This search concerned the share of Al replaced by Ga needed for AlAs (zinc blende) to reach a band gap of 1.370 eV, within 0.050 eV. The band gap was calculated with PBEsol, using Quantum ESPRESSO 7.5. These calculations were based on structures that had earlier been relaxed with PBE. Runs could be performed only at 0, 25, 50 and 75 %.

Starting at 25 %, the first result was 0.949 eV.

Too low a value had been obtained, and with only one run the direction was unclear. At 75 %, the second run gave 0.456 eV.

The change had been in the wrong direction, so 0 %, on the opposite side, was tried next and gave 1.389 eV.

The search was therefore finished, having reached 1.370 eV within the tolerance.